For Ge (P4_32_12), the biaxial strain in the (100) plane is varied until the density is within 0.03 g/cm³ of 5.75 g/cm³. All runs use LDA in VASP 6.6.1. Calculations are available only at -1.5, 0, +1.5 and +3 %.

A first calculation at 0 % gives 5.98 g/cm³. Value so far: too high. Physically, stretching a crystal usually lowers its density. The search therefore moves to +1.5 %, with the result 5.83 g/cm³. Fitting a straight line to the last two results puts the target near +2.3 %. The run at +3 %, the closest available setting, gives 5.69 g/cm³. Between +1.5 % and +3 %, which are neighbours in the set of settings, the result crosses 5.75 g/cm³ without coming within the tolerance. Closest: +3 %, 5.69 g/cm³. Estimated position of 5.75 g/cm³ by linear interpolation: about +2.4 %.